Locating the biaxial strain in the (001) plane at which DyLuFe4 (F-43m) attains a given strain normal to the plane

The task is to find the biaxial strain in the (001) plane that brings the strain normal to the plane of DyLuFe4 (F-43m) to 1.2 % within 0.3 %. To this end, calculations were performed with PBEsol in VASP 6.6.1. It should be noted that results can be obtained only at -2.4, -1.2, +1.2 and +2.4 %.

The initial run was made at +1.2 % and produced -1.3 %. It is established that a crystal that is stretched in a plane usually gets thinner across it. Given that the value so far is too low, the next setting to examine is -2.4 %, and its result is 2.7 %.

A straight line through the last two runs reaches the target at about -1.0 %. The nearest available setting is -1.2 %, which gave 1.4 %. This value agrees with the target of 1.2 % within the tolerance, and the search ends here.